Pressure needed for a target density of ZnSiN2 (Pna2_1)

The question is at which pressure the density of ZnSiN2 (Pna2_1) comes to 5.11 g/cm³, within 0.02 g/cm³. The runs use r2SCAN in VASP. Calculations can be done at 0, 5, 10, 15 and 20 GPa and at no other setting.

The search starts at 0 GPa. The result is 4.90 g/cm³. Result so far: too low. From physics, pressure raises the density. The search therefore continues with 5 GPa, which gives 5.01 g/cm³.

The last two runs define a straight line. It meets the target near 9.5 GPa. The closest setting is 10 GPa, which gives 5.11 g/cm³. The target 5.11 g/cm³ is met within the tolerance. The search ends here.